Adjusting biaxial strain in the (0001) plane to reach a specified minimum direct gap in AlGaCu2O4 (P-3m1)

For AlGaCu2O4 (P-3m1), the biaxial strain in the (0001) plane is varied until the minimum direct gap comes to 1.941 eV, within 0.005 eV. The calculations use WC in GPAW. Before these calculations, all structures were relaxed with PBE. Calculations are limited to -3, -2, -1 and 0 %.

Starting at 0 % gives 1.901 eV. Because the first run sat at the edge of the range and its value was too low, the search can only move in one direction. -2 % is next and yields 1.980 eV. From the last two runs, a linear estimate gives roughly -1.0 %. The closest setting that can be used is -1 %. It yields 1.943 eV. That meets the target of 1.941 eV. Search complete.